We want the mean nearest-neighbour distance of WMo3SeS7 (P3m1) to be 2.42 Å, within 0.01 Å. The question is which strain along [1-100] under uniaxial stress gives this. Calculations with PET-MAD-S 1.6+D3(BJ) in UPET answer it. The runs can be done at -4.5, -3, -1.5 and 0 %. No other settings are possible.

The first run is at −4.5 %. It gives 2.38 Å. We have a value that is too low. It is known that stretching a crystal usually moves its atoms apart. This points to −3 % as the next setting. That run gives 2.39 Å. The direction was right. The step was too small. A run at −1.5 % gives 2.40 Å. We moved in the right direction but fell short. We go on to 0 %. The result is 2.42 Å. This value is close enough to the target of 2.42 Å. The search stops here.